Calculations with PBEsol in GPAW 26.7.0 are used to find, among 12 films that contain oxygen, one with an electron affinity of 1.4 eV within 0.1 eV. Each calculation treats a single candidate. Earlier calculations provide the band gap for all candidates. These values are collected below.

| candidate | crystal structure | film | band gap (eV) |
|---|---|---|---|
| TlSn2SbO6(010) | Amm2 | 8.6 Å | 1.6 |
| In2O3(100) | Pbcn | 8.0 Å | 1.2 |
| MgO(10-10) | wurtzite | 14.3 Å | 2.9 |
| Ga2O3(0001) | R-3c | 9.0 Å | 2.9 |
| Zn2Te3O8(001) | C2/c | 17.3 Å | 3.3 |
| Na2SO4(001) | Fddd | 15.4 Å | 4.9 |
| SrZrO3(100) | Pnma | 11.6 Å | 3.6 |
| NaAgO(110) | I4/mmm | 19.9 Å | 1.4 |
| TiZnO3(11-20) | R-3 | 5.1 Å | 2.8 |
| K4C4S3N4O(010) | – | 13 Å, O at the surface | 4.3 |
| CaCdS2O8(010) | Amm2 | 10.4 Å | 3.6 |
| Mg3Zn5Ge2O10(11-20) | – | 8 Å, Ge at the surface | 2.2 |

The selection relies on a trend found earlier for films that contain oxygen: a larger band gap mostly accompanies a smaller electron affinity.

The first calculation, for MgO(10-10), yields an electron affinity of 2.6 eV.

This is too high, so a crystal with a larger band gap is taken next: K4C4S3N4O(010), with a band gap of 4.3 eV. It gives 1.4 eV.

This is the crystal that was looked for, and the search stops here.